At what biaxial strain in its plane does the ionisation energy of ZrSn3S8 (single layer) reach 6.62 eV, to within 0.01 eV? We answer this with PBE calculations in CP2K. Since calculations could be done at -2.4, -1.2, 0, +1.2 and +2.4 % only, the question must be answered among these values.

The search opens with a run at 0 %, which gives 6.69 eV. The value is above the target. With only one point we cannot tell the direction, so we try −2.4 % as well, which gives 6.53 eV. A straight line through the last two runs reaches the target at about −1.1 %. The nearest available setting is −1.2 %, which gives 6.62 eV. We have thus reached 6.62 eV within the tolerance, and the search finishes here.